Formation energy among crystals of space group Cm that contain selenium

Which of 9 crystals of space group Cm that contain selenium has a formation energy of -0.3826 eV/atom, within 0.0200 eV/atom? Candidates are calculated one by one with rev-vdW-DF2 in Quantum ESPRESSO. Volume per atom of the candidates, from earlier calculations:

```json
[
  {"candidate": "PtSnSe2S2", "volume per atom (Å³)": 22.542},
  {"candidate": "Ge2Sb4Te7Se", "volume per atom (Å³)": 30.484},
  {"candidate": "HfPtSe2S2", "volume per atom (Å³)": 21.933},
  {"candidate": "Sb4Te5Se", "volume per atom (Å³)": 31.815},
  {"candidate": "Sn3Bi6Te11Se", "volume per atom (Å³)": 33.594},
  {"candidate": "Pt2Se3S", "volume per atom (Å³)": 20.016},
  {"candidate": "AlIn3Se4", "volume per atom (Å³)": 28.531},
  {"candidate": "Mo4Te5Se3", "volume per atom (Å³)": 23.730},
  {"candidate": "Mo4Te5SeS2", "volume per atom (Å³)": 23.039}
]
```

Earlier results on crystals of space group Cm that contain selenium show a trend: where volume per atom is larger, formation energy is mostly higher. Candidates are chosen with this in mind. HfPtSe2S2 is run first and gives -0.9208 eV/atom. This lies below the target. A crystal with a larger volume per atom is tried next: Sn3Bi6Te11Se, at 33.594 Å³. The result is -0.2608 eV/atom. From a linear estimate, the target lies at a volume per atom of about 31.442 Å³. Sb4Te5Se has 31.815 Å³ and yields -0.1068 eV/atom. Sb4Te5Se goes the wrong way. Volume per atom alone does not decide the outcome. Result too high. Next candidate Mo4Te5Se3, volume per atom 23.730 Å³, smaller than before. Result -0.3707 eV/atom. Match found after four runs: this is the crystal that was sought.